Using PET-MAD-S 1.6 in UPET 0.3.1, we calculate the maximum zone-centre phonon frequency without LO shift of 10 crystals that contain magnesium one at a time until we find one that reaches 314 cm⁻¹ within 6 cm⁻¹.

For each candidate the mean atomic mass is already known, as the following table shows.

```json
[
  {"candidate": "Mg2PI", "structure": "P3m1", "mean atomic mass (u)": 52},
  {"candidate": "LiMg2GaS4", "structure": "I-42m", "mean atomic mass (u)": 32},
  {"candidate": "MgCd2HgTe4", "structure": "Amm2", "mean atomic mass (u)": 120},
  {"candidate": "MgCd3SeS3", "structure": "Pm", "mean atomic mass (u)": 67},
  {"candidate": "LiLa2MgAg4", "structure": "P4/mmm", "mean atomic mass (u)": 93},
  {"candidate": "Mg3Pb5SeS7", "structure": "R3m", "mean atomic mass (u)": 88},
  {"candidate": "LiMgHg", "structure": "half-Heusler", "mean atomic mass (u)": 77},
  {"candidate": "Mg3BN3", "structure": "P4/mmm", "mean atomic mass (u)": 18},
  {"candidate": "Mg2Zn3SeS4", "structure": "I-4m2", "mean atomic mass (u)": 45},
  {"candidate": "MgZnSnSe4", "structure": "I-4", "mean atomic mass (u)": 75}
]
```

Among crystals that contain magnesium, a higher mean atomic mass has mostly gone together with a lower maximum zone-centre phonon frequency without LO shift in earlier results. We use this trend to decide which candidate to try next. The first candidate is LiMgHg, and the calculation gives a maximum zone-centre phonon frequency without LO shift of 378 cm⁻¹. This is too high, so a crystal with a higher mean atomic mass is chosen next: Mg3Pb5SeS7, with a mean atomic mass of 88 u. It gives 317 cm⁻¹. With this result inside the tolerance, we have found the crystal we were looking for.